### Which of the point defects in crystals that contain hafnium reaches a wanted change in volume per atom

Here I try to find, out of 13 point defects in crystals that contain hafnium, one whose change in volume per atom is −5.8 % within 0.2 %. Each candidate is calculated separately with PBE+D3(BJ) in the unnamed code.

The distance to the site's neighbours of each candidate is known from earlier calculations and is listed below.

```
candidate,crystal structure,defect,mean distance to neighbours (Å)
HfNCl,R-3m,"25% O, +1.6% biaxial strain in the (0001) plane",2.43
ZrHfBr8,P2,"Se-doped, cell of 40 atoms",2.51
HfTiCl8,P2,"I-doped, cell of 30 atoms",2.85
ZrHfTe2Se2,P3m1,"I-doped, cell of 24 atoms",2.95
Hf3WSe8,Pmm2,"P-doped, cell of 24 atoms",2.53
HfTaSe3S,Cm,25% Sb,2.86
HfNbS4,P-3m1,"Ta-doped, cell of 24 atoms",2.48
HfSe2,CdI2 type,"Nb-doped, cell of 27 atoms",2.62
HfSeS,P3m1,"P-doped, +1.5% biaxial strain in the (0001) plane, cell of 27 atoms",2.55
ZrHfSe2S2,P3m1,"Cl-doped, cell of 24 atoms",2.66
HfNbSnS6,P3m1,"Cl-doped, cell of 36 atoms",2.71
Hf2SeS3,P3m1,"As-doped, cell of 24 atoms",2.64
ZrHf3Se3S5,Cm,"V-doped, cell of 24 atoms",2.47
```

Earlier results for point defects in crystals that contain hafnium show that those with a larger distance to the site's neighbours mostly have a larger change in volume per atom. I used this to choose among the candidates.

V-doped ZrHf3Se3S5 comes first, and its change in volume per atom is −2.7 %. Since the value is above the target, I choose HfNCl with 25% O, whose distance to the site's neighbours is smaller at 2.43 Å. Its result is −5.7 %. This is the crystal I was looking for.